**Search for the strain along [001] under uniaxial stress that gives MnCo2Pb (Heusler) a target Fermi velocity**

The strain along [001] under uniaxial stress is to be found at which MnCo2Pb (Heusler) has a Fermi velocity of 3.980 ×10⁵ m/s, within 0.006 ×10⁵ m/s. Calculations are done with r2SCAN in VASP. Runs can be performed at the following settings only: -1.5, -0.75, 0, +0.75 and +1.5 %.

The search begins at -0.75 %, which gives 3.946 ×10⁵ m/s. This lies below the target. For a second point, the run at 0 % gives 3.919 ×10⁵ m/s. The last two runs, joined by a straight line, point to about -1.69 %. At -1.5 %, the nearest available, 3.978 ×10⁵ m/s is obtained. This result lies within the tolerance, so no further runs are needed. Total: three runs.